Here we search for the biaxial strain in the (11-20) plane at which the mean nearest-neighbour distance of Ga2In3As5 (R3m) equals 2.5825 Å to within 0.0020 Å, using PET-OMat-S in UPET 0.3.1. We can only run the calculation at -0.8, 0, +0.8 and +1.6 %.

We start at 0 %, which gives 2.5668 Å.
The value so far is too low. Since stretching a crystal usually moves its atoms apart, the next setting to try is +0.8 %, which gave 2.5749 Å.
Following a straight line through the last two runs, the target falls at about +1.55 %. So the next run is at +1.6 %, the nearest available setting, giving 2.5835 Å.
That is inside the tolerance for a target of 2.5825 Å, so we stop after three runs.